Among 12 crystals of two elements, we look for one whose transverse speed of sound comes to 3.18 km/s, with a tolerance of 0.10 km/s. We compute the transverse speed of sound candidate by candidate, using r2SCAN in VASP 6.6.1.

From earlier calculations, I already know the volume per atom of every candidate:

```
candidate,structure,volume per atom (Å³)
MgS,R3m,22.6
Ni3Ge,Cu3Au type,11.1
ThPb3,Cu3Au type,29.4
InAu2,I4/mmm,19.4
YPd3,Cu3Au type,17.2
MoSi2,P6_222,13.3
HgSe,P3_221,27.8
LuAg,CsCl type,22.0
NiSi,P2_13,11.1
NbP,WC type,16.0
FeSe2,Pnnm,16.4
BaTe,rock salt,44.5
```

To choose the next candidate, I rely on earlier results for crystals of two elements: those with a larger volume per atom mostly have a lower transverse speed of sound.

We begin the search with NbP. Its transverse speed of sound comes out as 4.31 km/s. This is above the target, so we pick a crystal with a larger volume per atom next: MgS, with a volume per atom of 22.6 Å³. It gives 3.20 km/s. The result falls within the tolerance, so this is the crystal the search is after.